Target: a density of states near the Fermi level of 0.885 states/eV per atom ± 0.020 states/eV per atom, sought among 9 crystals of space group P3m1 that contain rhodium. Each candidate is a separate WC calculation in FLEUR MaX-R8.1. The crystal structures had been relaxed beforehand with PBEsol, not with the method used for these calculations.

The candidates and their previously known mean atomic mass are listed here.

<table>
<tr><th>candidate</th><th>mean atomic mass (u)</th></tr>
<tr><td>AlCoRh</td><td>62.94</td></tr>
<tr><td>Al2RhIr</td><td>87.27</td></tr>
<tr><td>Pt2RhIr</td><td>171.32</td></tr>
<tr><td>Ag2RhIr</td><td>127.72</td></tr>
<tr><td>AlRhIr</td><td>107.37</td></tr>
<tr><td>Al3NiRhIr</td><td>72.46</td></tr>
<tr><td>Al3NiPtRh</td><td>72.94</td></tr>
<tr><td>Al3CoNiRh</td><td>50.25</td></tr>
<tr><td>Cu2RhIr</td><td>105.56</td></tr>
</table>

The choice was guided by earlier results for crystals of space group P3m1 that contain rhodium: where the mean atomic mass is higher, the density of states near the Fermi level is mostly higher as well.

1. A first calculation for AlRhIr returns 0.855 states/eV per atom.
2. The value is below the target, so Ag2RhIr is chosen for its higher mean atomic mass of 127.72 u. Its result is 0.892 states/eV per atom.

This crystal is therefore the one sought, and the search ends here.